### Selecting from crystals of space group P2_1 that contain silicon by mean nearest-neighbour distance

Target: a mean nearest-neighbour distance of 2.5457 Å within 0.0090 Å, among 10 crystals of space group P2_1 that contain silicon. Each candidate is calculated in turn with PBEsol in GPAW. The candidates with their known mean atomic mass:

```
candidate,mean atomic mass (u)
TiPtSiGe,85.92
HfSiO4,45.10
SiGe5,65.21
Co4Si3Ge,49.08
Co2SiGe,54.65
VCrSi2,39.78
PdRuSiGe,77.05
CoIrSi2,76.83
CoReSi2,75.33
Zr2HfTiSi4,65.14
```

In earlier results for crystals of space group P2_1 that contain silicon, mean atomic masses and mean nearest-neighbour distances mostly rise together: a higher mean atomic mass usually means a larger mean nearest-neighbour distance. This guides the choice.

Co4Si3Ge first. Its mean nearest-neighbour distance comes out as 2.3108 Å. Since the target is undershot, the next candidate is Zr2HfTiSi4, whose mean atomic mass is higher at 65.14 u, and it returns 2.5438 Å. Close enough to 2.5457 Å, so this is the crystal sought.